At which thickness of a film with (110) faces does the ionisation energy of BN (zinc blende) come to 6.69 eV, within 0.01 eV? Calculations with PBEsol, run in VASP 6.6.1, are used to settle this. The available settings are 5.1, 6.4, 7.6 and 8.9 Å, and runs at any other setting are not possible.

The search begins at 7.6 Å, where the calculation gives 6.62 eV.

Because the result is too low and one run cannot tell which way to go, 8.9 Å is tried as a second setting, giving 6.69 eV.

The result is within the tolerance, so the workflow accepts it and stops the search.